Task: find the share of Ba replaced by Sr at which the band gap of Ba2In2O5 (Ima2) reaches 2.136 eV, within 0.003 eV. Calculations with HSE06@PBE in GPAW answer this. Geometries come from an earlier relaxation with PBE. The answer must come from runs at 0, 25, 50, 75 and 100 %, since these are the only settings that can be computed.

The first run, at 25 %, gives 2.131 eV. Below target, direction unknown. Next run at 0 %: 2.086 eV. That step went the wrong way. At 75 %, on the opposite side, the result is 2.189 eV. The runs at 25 % and 75 % bracket the target. At 50 %, between them, the result is 2.146 eV. Look at 25 % and 50 %. No other setting lies between them. The target of 2.136 eV falls between their results. But both results miss the tolerance. So the search ends with 25 % as the closest, at 2.131 eV. Drawing a straight line between the two results gives about 33 %.